Calculations with r2SCAN in VASP serve to find the biaxial strain in the (10-10) plane that brings the density of NbP (WC type) to 6.44 g/cm³, to within 0.01 g/cm³. Calculations are available only at -2.25, -1.5, -0.75 and 0 %, so the answer must be chosen from these settings.

At -2.25 %, the starting point, the result is 6.59 g/cm³.
It is known that stretching a crystal usually lowers its density. The present value is too high, so the search moves to -1.5 % and obtains 6.54 g/cm³.
A linear estimate places the target at about 0.00 %. At 0 %, the nearest available setting, the result is 6.44 g/cm³.
With this result inside the tolerance, the search stops.